This section describes a search for the strain along [100] under uniaxial stress that brings the uniaxial stress of FeNiPt2 (P4/mmm) to -0.5 GPa, with a tolerance of 0.1 GPa. All runs use EAM in LAMMPS 22 Jul 2025. No setting other than -1, -0.5, +0.5 and +1 % can be used in a run.

Starting at +1 %, the first result is 1.0 GPa. The value obtained so far is too high. Since more stretching needs more tensile stress, the next run is made with +0.5 %, which gives 0.5 GPa.

A linear estimate places the target at about -0.50 %. Since -0.5 % is the nearest setting available, the next run is made there, with a result of -0.5 GPa. With this result inside the tolerance, the search is complete after three runs.

For reference, all runs are tabulated below in order of execution.

```
strain (%),uniaxial stress (GPa)
1,1.0
0.5,0.5
-0.5,-0.5
```